The question was at which biaxial strain in its plane the maximum zone-centre phonon frequency without LO shift of CuSnO2 (single layer) reaches 559.58 cm⁻¹, to within 4.00 cm⁻¹. I've tried to answer it with PBEsol calculations in SIESTA 5.4.2. The calculations can only be run at 0, +0.75, +1.5 and +2.25 %.

At 0 %, the starting point, the result was 579.63 cm⁻¹. The first run used a setting at one end of the range, and its result was too high. That leaves only the settings on one side, so I tried +1.5 % next, which gave 531.04 cm⁻¹. Drawing a straight line through the last two results gives about +0.62 % for the target. The closest setting I could use was +0.75 %, and there the result was 557.45 cm⁻¹. That falls within the tolerance, so no further runs were needed.

I've listed every run below in the order it was carried out.

```
strain (%)  max. phonon at Γ, no LO shift (cm⁻¹)
0                                         579.63
1.5                                       531.04
0.75                                      557.45
```